**Search among crystals that contain gadolinium for a crystal with a given density**

Among 14 crystals that contain gadolinium, we look for one with a density of 8.10 g/cm³ within 0.10 g/cm³, calculating candidates one at a time with SevenNet-0 in SevenNet. Known values of mean atomic mass for the candidates are given below.

| candidate | structure | mean atomic mass (u) |
|---|---|---|
| Gd2GaAu2Bi | P-6m2 | 165 |
| LaGdCu2O4 | C2/m | 61 |
| GdScTe2 | R-3m | 114 |
| GdGa3O6 | C2/m | 46 |
| Gd2SO2 | P-3m1 | 76 |
| Gd3TiC | Pm-3m | 106 |
| KGdS2 | R-3m | 65 |
| Gd3InC | Pm-3m | 120 |
| NaGdTi2O6 | I-42m | 37 |
| LaGdAs2O8 | I-4m2 | 48 |
| GdScO3 | Pnma | 50 |
| GdZn2 | cubic Laves | 96 |
| Gd2AuSb4 | P-4m2 | 143 |
| GdCu | CsCl type | 110 |

Among crystals that contain gadolinium, a higher mean atomic mass has mostly gone with a higher density in earlier results. The choice is guided by this. The search begins with Gd2AuSb4, with a density of 8.72 g/cm³. This is too high, so a crystal with a lower mean atomic mass follows: Gd3InC (120 u), which gives 8.04 g/cm³. This crystal matches the target of 8.10 g/cm³ within tolerance and is the one sought, found after two runs.